Setting the band gap of LiAg7O4 (C2/m) through the choice of biaxial strain in the (100) plane

Which biaxial strain in the (100) plane gives LiAg7O4 (C2/m) a band gap of 0.26 eV, within 0.01 eV? Runs with PBEsol in VASP settle it. The available settings are -1.5, 0, +1.5 and +3 %, and no others.

The first run, at 0 %, gives 0.51 eV.

The value exceeds the target. To find the direction, a second run is made at +1.5 %. It gives 0.39 eV.

A straight line through the last two results points to roughly +3.1 %. We take +3 %, the nearest setting available, and get 0.26 eV.

The result is close enough to 0.26 eV, and the search ends here.